The question is at which biaxial strain in the (010) plane the band gap of ScAlN2 (C2/m) reaches 2.390 eV, within 0.001 eV. Calculations with B3LYP in the unnamed code are used to answer it. Prior to these calculations, all structures had been relaxed using PBEsol. Only the settings -1.6, -0.8, 0, +0.8 and +1.6 % were available for the calculations.

The first run, at 0 %, gave 2.373 eV. As the value is too low and the direction is not yet known, a second point was calculated at -0.8 %. The result was 2.340 eV. The direction taken was wrong. The next calculation, at +0.8 % on the other side, gave 2.390 eV. The target is thus met within the tolerance, and the search concludes.

The following table lists the runs in the order of their execution.

```json
[
  {"strain (%)": 0, "band gap (eV)": 2.373},
  {"strain (%)": -0.8, "band gap (eV)": 2.340},
  {"strain (%)": 0.8, "band gap (eV)": 2.390}
]
```